This search goes through 11 crystals with the Heusler structure that contain nickel to find one whose density is 7.347 g/cm³, within 0.200 g/cm³. Candidates are run one at a time with PBE in GPAW 26.7.0. Each candidate's mean atomic mass is known in advance. The values are:

| candidate | mean atomic mass (u) |
|---|---|
| Ni2AuSn | 108 |
| Ni2RuSn | 84 |
| Ni2RuGe | 73 |
| NiAg2Sn | 98 |
| Al2NiCu | 44 |
| Ni2RuSi | 62 |
| MnNi2Sn | 73 |
| Ni2RuPb | 106 |
| TaAl2Ni | 73 |
| InNi2Ge | 76 |
| Ni2AgSn | 86 |

The search is guided by a trend seen in earlier results for crystals with the Heusler structure that contain nickel. Those with a higher mean atomic mass mostly also have a higher density.

Our first calculation, for Ni2RuSn, gives a density of 10.111 g/cm³. That is too high, so the next candidate has a lower mean atomic mass: Al2NiCu, with 44 u. It gives 5.771 g/cm³. The linear estimate from the last two results is a mean atomic mass of about 59 u. We take Ni2RuSi, the nearest candidate left with 62 u, and obtain 8.578 g/cm³. At this point the search has run out of useful candidates. Based on what we have computed and on the rule we followed, the wanted crystal should have its mean atomic mass somewhere between 44 u and 62 u. None of the remaining candidates does. The closest we came was Ni2RuSi, with 8.578 g/cm³.